Determination of the strain along [001] under uniaxial stress that sets the volume per atom of CsP4F13 (I-4)

To find the strain along [001] under uniaxial stress giving CsP4F13 (I-4) a volume per atom of 18.85 Å³ (tolerance 0.01 Å³), a series of PBE calculations was run in VASP. Permitted settings for the runs: -2.25, -1.5, -0.75 and 0 %.

Run 1 at 0 % gives 18.89 Å³.

The current result is too high. Since stretching a crystal usually gives it more volume, the next run uses −0.75 %, on the side this indicates. It gives 18.85 Å³. This is within the tolerance, and the search ends.